## Volume per atom of MnTe2 (Pa-3) as a function of biaxial strain in the (110) plane

For MnTe2 (Pa-3), the biaxial strain in the (110) plane that gives a volume per atom of 24.8 Å³ within 0.1 Å³ is determined with PBE, using GPAW 26.7.0. Calculations can be carried out at -1.5, 0, +1.5 and +3 % and at no other settings.

A first run is made at 0 % and gives 24.5 Å³. The value obtained so far is too low. Since stretching a crystal usually gives it more volume, +1.5 % was run next, and 25.0 Å³ was obtained. Neither 0 % nor +1.5 % gives a result within the tolerance, although the target of 24.8 Å³ lies between them and no setting exists between the two. The best of them is +1.5 %, at 25.0 Å³. A straight line between their results meets 24.8 Å³ at about +0.9 %.